The question is this. Which of 10 sheets that contain tungsten has an energy above the bulk of 0.56 J/m², within 0.01 J/m²? The energy above the bulk is calculated for one candidate at a time, with CHGNet 0.3.0+D3(BJ) in the chgnet package. Earlier calculations give the layer spacing for every candidate. The following table lists them.

```json
[
  {"candidate": "W2SeS3", "form": "2 layers", "layer spacing (Å)": 6.3001},
  {"candidate": "WTeSe", "form": "2 layers", "layer spacing (Å)": 6.6965},
  {"candidate": "W2TeS3", "form": "2 layers", "layer spacing (Å)": 6.4594},
  {"candidate": "WMoS4", "form": "2 layers", "layer spacing (Å)": 6.1131},
  {"candidate": "WSeS", "form": "3 layers", "layer spacing (Å)": 6.2082},
  {"candidate": "WMoSe4", "form": "2 layers", "layer spacing (Å)": 6.4109},
  {"candidate": "ZnWO4", "form": "2 layers", "layer spacing (Å)": 6.1012},
  {"candidate": "W2Se3S", "form": "2 layers", "layer spacing (Å)": 6.3523},
  {"candidate": "WSe2", "form": "2 layers", "layer spacing (Å)": 6.4531},
  {"candidate": "WMo2S6", "form": "2 layers", "layer spacing (Å)": 6.0769}
]
```

Among sheets that contain tungsten, a larger layer spacing mostly goes with a higher energy above the bulk. We use this to guide the search.

First, WMoS4 is calculated. Its energy above the bulk is 0.50 J/m².

The result lies below the target. We therefore turn to a crystal with a larger layer spacing: W2Se3S, at 6.3523 Å. Its value is 0.54 J/m².

A linear estimate from the last two results points to a layer spacing near 6.4719 Å. The closest candidate left is W2TeS3, with 6.4594 Å. Its value is 0.55 J/m².

With this result the target is met. The search ends here.